The search varies the strain along [001] under uniaxial stress until the mean nearest-neighbour distance of SiGe (zinc blende) matches 2.434 Å within 0.001 Å, using PBEsol in CP2K 2026.2. Only the settings 0, +1.2, +2.4 and +3.6 % are available for this search.

The search begins at 0 %, which yields 2.424 Å. So far the result is too low, and stretching a crystal usually moves its atoms apart. The next run therefore uses +2.4 % and yields 2.434 Å. This lies within the tolerance, so the search stops here.